## Shear modulus as a selection criterion within crystals that contain vanadium

This section describes a search among 12 crystals that contain vanadium for a shear modulus of 212.9 GPa, within a tolerance of 5.0 GPa. Each candidate was calculated in turn with PET-OMat-S as implemented in UPET 0.3.1.

From earlier calculations, the formation energy of each candidate is known. We list these values here.

```json
[
  {"candidate": "VCo4Ni3Si4 (Pm)", "formation energy (eV/atom)": -0.45},
  {"candidate": "VW2N3 (P-6)", "formation energy (eV/atom)": -0.52},
  {"candidate": "HfVWC2 (R3m)", "formation energy (eV/atom)": -0.45},
  {"candidate": "NbVAsP (Imm2)", "formation energy (eV/atom)": -0.68},
  {"candidate": "Ti2VMoSi4 (Pmm2)", "formation energy (eV/atom)": -0.39},
  {"candidate": "Zr3VN (Cmcm)", "formation energy (eV/atom)": -0.65},
  {"candidate": "VCr3Te6 (R-3)", "formation energy (eV/atom)": -0.26},
  {"candidate": "VNiIr2Si4 (P4/mmm)", "formation energy (eV/atom)": -0.35},
  {"candidate": "Nb3VC2N2 (Cm)", "formation energy (eV/atom)": -0.65},
  {"candidate": "TaVC2 (I4_1/amd)", "formation energy (eV/atom)": -0.52},
  {"candidate": "Ta3VB4 (Pm)", "formation energy (eV/atom)": -0.79},
  {"candidate": "Zr2VRu3Si3 (Amm2)", "formation energy (eV/atom)": -0.77}
]
```

Earlier results for crystals that contain vanadium show that those with a higher formation energy mostly have a lower shear modulus. We use this to guide the choice of candidates.

1. We started with Zr2VRu3Si3, which gives 94.2 GPa.
2. This is below the target, so we turned to Ta3VB4, whose formation energy of -0.79 eV/atom is lower. Its result is 210.2 GPa.

The search is complete: this is the crystal being looked for.